A target melting point among crystals that contain selenium

The goal is a melting point of 602.00 K, with a tolerance of 60.00 K, among 10 crystals that contain selenium. We work through them one by one with PBEsol calculations in VASP 6.6.1. Melting points come from a machine-learned potential, with a correction to PBEsol.

The table below lists the formation energy for every candidate, taken from earlier calculations.

| candidate | structure | formation energy (eV/atom) |
|---|---|---|
| CdCu2SnSe4 | I-42m | -0.34 |
| GaCuSe2 | I-42d | -0.46 |
| Cu2HgSnSe4 | I-42m | -0.26 |
| PbSe | rock salt | -0.54 |
| CdAg2SnSe4 | I-42m | -0.29 |
| Rb2Se | antifluorite | -1.06 |
| Ag2HgSnSe4 | I-42m | -0.20 |
| SrSe | rock salt | -2.07 |
| BaSe | rock salt | -2.03 |
| Cu2ZnSnSe4 | I-42m | -0.37 |

Among crystals that contain selenium, a higher formation energy has mostly gone with a lower melting point in earlier results, so we can use the formation energy as a guide.

1. For the first run we take Rb2Se and get 924.15 K.
2. Since that's too high, we look for a higher formation energy. For GaCuSe2 the formation energy is -0.46 eV/atom, and the result is 1093.23 K.
3. The rule of thumb doesn't hold for GaCuSe2: the result got further from the target, so other things matter besides the formation energy. Since that's too high, we look for a higher formation energy. For Ag2HgSnSe4 the formation energy is -0.20 eV/atom, and the result is 600.28 K.

So this crystal is the match, and the search ends after three runs.